Sought is the pressure at which LiCl (rock salt) has a band gap of 7.946 eV (within 0.020 eV). Calculations with HSE06 in Quantum ESPRESSO are used for this. Prior to these calculations, the structures were relaxed with PBEsol. Only the settings 0, 2.5, 5 and 7.5 GPa can be used for the runs.

The first run is made at 2.5 GPa, and 8.189 eV is obtained.

The result is too high, and the direction cannot be told from a single run. At 7.5 GPa, 8.288 eV is then found.

Going this way led away from the target, so 0 GPa is calculated instead, with 7.947 eV as the result.

This result is accepted, as it falls within the tolerance of the target. The search required three runs.